Calculations with LDA in CP2K are used to search 15 point defects in crystals that contain gallium for one with a defect formation energy of 3.314 eV, within 0.200 eV. Only one candidate is calculated at a time. The table below lists the maximum shift of a host atom of the candidates, taken from earlier calculations.

| candidate | crystal structure | defect | max. shift of a host atom (Å) |
|---|---|---|---|
| MgAlGaO4 | R3m | Al-on-Ga antisite, cell of 28 atoms | 0.1 |
| GaCuSe2 | I-42d | Ga-on-Cu antisite, cell of 32 atoms | 0.1 |
| AlGaSbP | R3m | Ga vacancy, cell of 27 atoms | 0.4 |
| GaAs | zinc blende | As-on-Ga antisite, cell of 32 atoms | 0.1 |
| GaIn4AsP4 | R3m | As-on-P antisite (site 1 of 4), cell of 30 atoms | 0.1 |
| AlGa2SbAs2 | Imm2 | Al vacancy, cell of 29 atoms | 0.5 |
| Al3Ga2 | Immm | H interstitial, cell of 36 atoms | 0.2 |
| GaAl3N4 | R-3m | O interstitial, cell of 33 atoms | 0.7 |
| Al2GaInSb4 | I-42m | In-on-Al antisite, cell of 32 atoms | 0.1 |
| Al2Ga3BSb5As | Cm | H interstitial, cell of 25 atoms | 0.6 |
| AlGa2InO6 | Cm | Al-on-Ga antisite (4-fold site), cell of 30 atoms | 0.1 |
| Ga2In2AsP3 | R3m | P-on-As antisite, cell of 32 atoms | 0.1 |
| Al2Ga5As6P | R3m | P interstitial, cell of 43 atoms | 0.8 |
| Al3Ga3PN5 | P3m1 | Al interstitial, cell of 37 atoms | 1.1 |
| GaIn5P6 | P-4m2 | In vacancy (site 3 of 3), cell of 23 atoms | 0.3 |

Earlier results for point defects in crystals that contain gallium show that those with a larger maximum shift of a host atom mostly have a higher defect formation energy. This is used to guide the choice of the next candidate. The first candidate chosen is the Al-on-Ga antisite in MgAlGaO4. Its defect formation energy is calculated as -3.311 eV. As the result is too low, the P interstitial in Al2Ga5As6P is taken next, its maximum shift of a host atom of 0.8 Å being larger. The calculation gives 3.007 eV. The value lies below the target. A candidate with a larger maximum shift of a host atom is therefore needed, and the Al interstitial in Al3Ga3PN5, with 1.1 Å, is calculated, giving 3.302 eV. The crystal sought has thus been found, after three runs.